The search covers 12 crystals of three elements. Target: a minimum direct gap of 2.48 eV, tolerance 0.10 eV. Each candidate is calculated separately with MVS in VASP. The crystal structures were relaxed beforehand with a different method, r2SCAN. For guidance, the already known mean atomic mass of the candidates is tabulated below.

```
candidate              mean atomic mass (u)
ZnGeO3 (R3c)                          37.20
HfSnO4 (Cmmm)                         60.20
GaAl3N4 (P-43m)                       25.84
In5AsP4 (Imm2)                        77.29
NbRhPb (half-Heusler)                134.34
Mg2TeSe (R-3m)                        63.80
CdGeP2 (I-42d)                        61.75
TiSnO4 (Cmmm)                         38.43
LiZnAs (half-Heusler)                 49.08
Mg2SeS (P3m1)                         39.91
Hg3Se2S (P3m1)                       131.96
YInN2 (I4_1/amd)                      57.94
```

The choice of candidate follows a trend seen in earlier results for crystals of three elements. There, a higher mean atomic mass mostly comes with a smaller minimum direct gap.

Candidate 1: HfSnO4. Result: 3.36 eV.

Since the value exceeds the target, In5AsP4 is chosen next for its higher mean atomic mass of 77.29 u. Result: 1.71 eV.

From a straight line through the two latest results, the target corresponds to a mean atomic mass of about 69.31 u. The next candidate is Mg2TeSe, at 63.80 u, with a result of 2.44 eV.

This crystal satisfies the requirement, so no further candidates are checked. Total: three runs.